The task is to find which of 9 crystals that contain iridium has a density of 8.57 g/cm³, within 0.40 g/cm³. For this, the density of one candidate after another is calculated with PBEsol, using VASP. The following table lists the mean atomic mass of each candidate, which is already known.

| candidate | mean atomic mass (u) |
|---|---|
| CuIr (Cmmm) | 127.9 |
| IrAs3 (Im-3) | 104.2 |
| Ag2PtIr (P4/mmm) | 150.8 |
| Ta3NbIr8 (P3m1) | 181.1 |
| Ti4Co3IrSb4 (P-43m) | 87.3 |
| Al2CoIr (Pmma) | 76.3 |
| LaIr5 (P6/mmm) | 183.3 |
| HfVIr2O8 (C222) | 61.8 |
| Ir3RuO8 (Immm) | 67.1 |

Earlier results for crystals that contain iridium show that those with a higher mean atomic mass mostly have a higher density. This is used to guide the choice of the next candidate. The search is started with Ta3NbIr8. Its density comes out as 19.19 g/cm³. A lower mean atomic mass should bring the value down, so HfVIr2O8 is chosen, with 61.8 u. Its result is 8.45 g/cm³. So the answer is HfVIr2O8: its result of 8.45 g/cm³ meets the target.